Here the question is which of 15 crystals that contain cadmium reaches a Young's modulus of 35.3 GPa, within 3.0 GPa. We answer it by calculating one candidate after another with PET-OMat-S in UPET 0.3.1. The table below collects the mean nearest-neighbour distance of every candidate, taken from earlier calculations.

```
candidate            mean nearest-neighbour distance (Å)
Cd6TeSe5 (P3m1)                                     2.70
MgZnCd2Se4 (P1)                                     2.56
CdNi6Hg2Pb3 (P-6m2)                                 2.66
ZnCd2TeSe2 (Immm)                                   2.82
LaCd2Ge2 (P-3m1)                                    2.83
Zn2CdHgTe4 (Cm)                                     2.73
MgBe4CdTe6 (P3)                                     2.52
CdAl2O4 (spinel)                                    1.99
MgCd5Te5Se (Cm)                                     2.77
MgZnCd2Se4 (Cm)                                     2.57
Zn2Cd2Te3Se (P3m1)                                  2.68
MgZn4CdSe2S4 (C222)                                 2.42
CdPbP2 (I-42d)                                      2.61
ZnCd7Se8 (P3m1)                                     2.65
Mn2CdSnO6 (P-3m1)                                   1.99
```

Earlier results indicate that, within crystals that contain cadmium, the Young's modulus is mostly lower where the mean nearest-neighbour distance is larger. This trend guides the selection.

The search starts with Mn2CdSnO6, whose Young's modulus comes out at 120.6 GPa. Since the value is too high, the search moves to MgBe4CdTe6, whose mean nearest-neighbour distance is larger at 2.52 Å. Its result is 58.0 GPa. A straight line through the last two results puts the target at a mean nearest-neighbour distance of about 2.71 Å. Of the candidates left, Cd6TeSe5 comes nearest with 2.70 Å, and it gives 40.0 GPa. To bring the result down, the next candidate is Zn2CdHgTe4, whose mean nearest-neighbour distance of 2.73 Å is larger. It gives 42.3 GPa. Contrary to the rule of thumb, Zn2CdHgTe4 takes the result further from the target. The mean nearest-neighbour distance evidently does not decide everything, and we continue. Since the value is too high, the search moves to MgCd5Te5Se, whose mean nearest-neighbour distance is larger at 2.77 Å. Its result is 35.4 GPa. With this result, the search has found the crystal it looks for.